The target is an in-plane stress of −2.546 GPa for SiGe3O8 (P2), within 0.500 GPa. I varied the biaxial strain in the (001) plane and calculated each setting with r2SCAN in VASP 6.6.1. I can only run it at -1, -0.5, +0.5 and +1 %.

I started at −1 %. That gives −5.444 GPa. Right now the value is too low. Since more stretching needs more tensile stress, I moved to −0.5 %. The value there is −2.640 GPa. That is within the tolerance, so the search stops here.